Finding the pressure that gives TiSiGe (Fdd2) the wanted volume per atom

Our question is this: which pressure brings the volume per atom of TiSiGe (Fdd2) to 14.44 Å³, to within 0.02 Å³? To find out, we run calculations with PET-OMAD-S in UPET. We can only run the calculations at the following settings: 0, 1.5, 3 and 4.5 GPa. Values in between are not available.

At 3 GPa, the first calculation gives 14.29 Å³. The current result is too low. We can use what we know, namely that pressure lowers the volume per atom, to pick 1.5 GPa as the next setting. It gives 14.45 Å³. We have hit the target of 14.44 Å³ closely enough, so no more runs are needed. In total the search took two runs.